To find where the maximum zone-centre phonon frequency without LO shift of LuVO4 (I4_1/amd) equals 883.00 cm⁻¹ within 0.50 cm⁻¹, we vary the strain along [001] under uniaxial stress and calculate each setting with PBE in the unnamed plane-wave code. We compute this quantity only at 0, +1.5, +3 and +4.5 %.

A first calculation at +4.5 % gives 872.52 cm⁻¹. The search starts at one end of the range, where the value turns out too low. The remaining settings all lie on one side, and the run with +1.5 % returns 878.87 cm⁻¹. The straight line through the two most recent points crosses the target at roughly -0.5 %. Running at 0 %, as close as the settings allow, gives 882.99 cm⁻¹. The result meets the tolerance, and no further runs are needed.